Among 12 crystals of four elements, we look for a minimum direct gap of 1.82 eV, within 0.10 eV. The minimum direct gap of each candidate is calculated in turn, with HSE06 in VASP 6.6.1. Keep in mind that the structures were not relaxed with the same method: the relaxation was done with PBEsol. For every candidate we already know the mean atomic mass, as the following table shows.

\begin{tabular}{lr}
\hline
candidate & mean atomic mass (u) \\
\hline
SrPbAsI (Pmm2) & 124.2 \\
CsKPb2I6 (P4/mmm) & 134.8 \\
InAgGe2O6 (R-3) & 46.4 \\
ZrTiN2O (Cm) & 36.6 \\
K2AuBiI6 (Fm-3m) & 124.6 \\
Sc2BiIO4 (P4/mmm) & 61.2 \\
BaCaPI (Pmm2) & 83.8 \\
Al4GaSb2P3 (R3m) & 51.4 \\
ScAlIn2O6 (P-6m2) & 39.8 \\
Zr2GeSnO8 (Cmm2) & 41.8 \\
Ba2SrSn3O9 (Cmmm) & 57.5 \\
CaGaInTe4 (I-4) & 105.0 \\
\hline
\end{tabular}

For crystals of four elements, earlier results give a useful rule: the mean atomic mass and the minimum direct gap mostly move in opposite directions, so a higher mean atomic mass points to a smaller minimum direct gap. We let this guide the search. The search starts at Ba2SrSn3O9, and the minimum direct gap we obtain is 2.89 eV. That is too high, so we turn to a crystal with a higher mean atomic mass: BaCaPI, with 83.8 u. It gives 1.76 eV. This crystal is the one we were looking for, since its result lies within the tolerance of the target.